# Target minimum direct gap in crystals of three elements

The task is to find, among 12 crystals of three elements, one with a minimum direct gap of 4.0 eV, within 0.1 eV. Candidates are calculated one by one with GLLB-SC in GPAW. Structure relaxation was done separately, with r2SCAN. The following table gives the mean atomic mass, known in advance, for all candidates:

| candidate | structure | mean atomic mass (u) |
|---|---|---|
| Mg5Se4S | Immm | 46.95 |
| Cd2SeS | Cm | 83.96 |
| CsCu2Br3 | Cmcm | 83.29 |
| GaAl3N4 | P3m1 | 25.84 |
| BeCd2Se3 | P3m1 | 78.46 |
| ZnMoN2 | P6_3/mmc | 47.34 |
| Ge3Te2Se | P-3m1 | 92.01 |
| ZrCoBi | half-Heusler | 119.71 |
| Al2SbP | R3m | 51.67 |
| K2SnCl6 | Fm-3m | 45.51 |
| K4HgP2 | R-3m | 59.85 |
| ZnCd5S6 | Cm | 68.32 |

Earlier results for crystals of three elements show that a higher mean atomic mass mostly goes with a smaller minimum direct gap. This guides the choice among these candidates.

First comes Al2SbP. The calculated minimum direct gap is 1.3 eV. The result is below the target, so we pick a crystal with a lower mean atomic mass. This is GaAl3N4, with 25.84 u. It yields 5.3 eV. Since the result is too high, the next choice is ZnMoN2, with a higher mean atomic mass of 47.34 u. The calculation gives 1.7 eV. The value falls short. A lower mean atomic mass should help, so K2SnCl6 (45.51 u) is next. It gives 4.7 eV. The result is above the target, so we pick a crystal with a higher mean atomic mass. This is Mg5Se4S, with 46.95 u. It yields 4.0 eV. This crystal is the one we were looking for. The search ends after five runs.